We want the biaxial strain in the (100) plane at which AlGa3O6 (Cm) has a minimum direct gap of 2.756 eV. A deviation of up to 0.005 eV is acceptable. The calculations use revPBE+D3(BJ) in CP2K 2026.2. The geometries come from an earlier relaxation with PBE. Only the settings -2.4, -1.6, -0.8 and 0 % are open to us.

At 0 %, the first run yields 2.658 eV. The search starts at the edge of the range of settings. That first value is already too low. So every remaining candidate lies on one side. Next comes −1.6 %. The result is 2.724 eV.

A straight line through the last two runs reaches the target at about −2.38 %. The nearest available setting is −2.4 %. It gives 2.753 eV. This falls within the tolerance. No further runs are needed.